At which biaxial strain in the (0001) plane does the mean nearest-neighbour distance of MgZnO2 (P3m1) come to 1.976 Å, within 0.001 Å? This is determined below with rigid-ion Morse in LAMMPS 22 Jul 2025. The settings considered here are restricted to -1, -0.5, 0, +0.5 and +1 %.

Starting at 0 %, the calculation gives 1.972 Å. It is known that stretching a crystal usually moves its atoms apart. With the current value too low, the calculation was therefore repeated at +0.5 %, which yielded 1.974 Å. From a straight line through the two most recent results, the target is expected at about +1.00 %. The run is made at +1 %, the nearest available setting, and gives 1.976 Å. With this value, the target of 1.976 Å is met within the tolerance, so the search was ended after three runs.